## Pressure and the electronic permittivity of BaS (rock salt)

The search described here concerns the pressure at which the electronic permittivity of BaS (rock salt) attains 5.215, allowing a deviation of 0.005. It relies on calculations with LDA, run in Quantum ESPRESSO. The set of permitted settings comprises 0, 0.5, 1 and 1.5 GPa and nothing beyond these.

A first calculation is carried out at 0 GPa and returns 5.152. The search began at the edge of the range of settings, where the computed value proved too low. All remaining candidates lie on a single side, and among them 0.5 GPa is examined next, with a result of 5.184. A straight line through the last two runs reaches the target at about 0.98 GPa. The nearest available setting is 1 GPa, which gives 5.216. The value falls within the accepted tolerance, which brings the search to an end after three runs.